### Screening crystals of space group Pm-3m for a target density of states near the Fermi level

To find a crystal among 12 crystals of space group Pm-3m whose density of states near the Fermi level equals 0.971 states/eV per atom within 0.040 states/eV per atom, we calculated the density of states near the Fermi level candidate by candidate using r2SCAN in the unnamed code. Earlier calculations provide the volume per atom for each candidate, and these values are collected in the following table.

```
candidate,volume per atom (Å³)
Hf3InN4,12.009
La3ScN,27.823
Y3CuN,21.234
Ti3AlGe,20.128
ThB6,9.906
Ta3AlC,15.558
Ti3InN4,10.355
Y3MgO,22.603
Zr3InN4,12.362
Ga3InN,16.931
Y3GaO,20.603
La3ZrO,26.399
```

Since earlier results for crystals of space group Pm-3m show that a higher density of states near the Fermi level is mostly found where the volume per atom is larger, the search was directed accordingly.

The first candidate, Y3MgO, gives a density of states near the Fermi level of 0.452 states/eV per atom. As the value lies below the target, the search continued with La3ScN, which has a larger volume per atom of 27.823 Å³ and gives 1.029 states/eV per atom. A straight line through the last two results puts the target at a volume per atom of about 27.298 Å³. Of those left, La3ZrO comes nearest (26.399 Å³), and it gives 0.945 states/eV per atom. This candidate is accordingly the crystal in question, which brought the search to an end.